Among 8 crystals that contain chlorine, we search for one whose band gap is 3.94 eV within 0.20 eV. The candidates are calculated one by one with HSE06, using the unnamed plane-wave code. Structural relaxation was done beforehand with r2SCAN+rVV10. The table below lists the mean atomic mass of each candidate, which is already known.

| candidate | structure | mean atomic mass (u) |
|---|---|---|
| PtIClO8 | R3 | 44.13 |
| NiIClO8 | R3 | 31.73 |
| SiHCl2 | P2_1/c | 25.00 |
| CrCl3 | R-3 | 39.59 |
| HCCl2 | P2_1/c | 20.98 |
| PbHCl2 | P2_1/c | 69.78 |
| SnHCl2 | P2_1/c | 47.65 |
| PdIClO8 | R3 | 36.07 |

In crystals that contain chlorine, as earlier results show, the band gap mostly decreases as the mean atomic mass becomes higher. This served as our guide in the search. The search begins with PdIClO8. Its band gap is 0.00 eV. The last result falls short, so we go to HCCl2, where the mean atomic mass is lower (20.98 u). The calculation gives 6.71 eV. The next candidate is chosen with a straight line through the last two results, which meets the target at a mean atomic mass of about 27.21 u. This is closest to SiHCl2 (25.00 u), which gives 5.78 eV. A straight-line estimate through the latest two results gives a mean atomic mass of about 32.95 u. Of the candidates not yet calculated, NiIClO8 lies nearest, at 31.73 u, and yields 3.84 eV. This crystal therefore meets the requirement, which completes the search after four runs.